Which thickness of a hydrogen-capped film with (11-20) faces gives SiC (wurtzite) a band gap of 2.63 eV, allowing 0.02 eV? The answer comes from calculations with PBEsol, run in VASP 6.6.1. Runs can only be done at 6.2, 7.7, 9.2 and 10.8 Å. Nothing in between is available.

Starting at 7.7 Å, the calculation returns 2.89 eV. The first value lies above the target. Which way to move is not yet known, so a second run follows at 6.2 Å, with 3.25 eV.

Wrong direction: the next setting is 9.2 Å, on the opposite side, and it yields 2.68 eV. The value moved toward the target without reaching it. Going further, to 10.8 Å, gives 2.62 eV. That is close enough to the target of 2.63 eV, so the search stops here after four runs.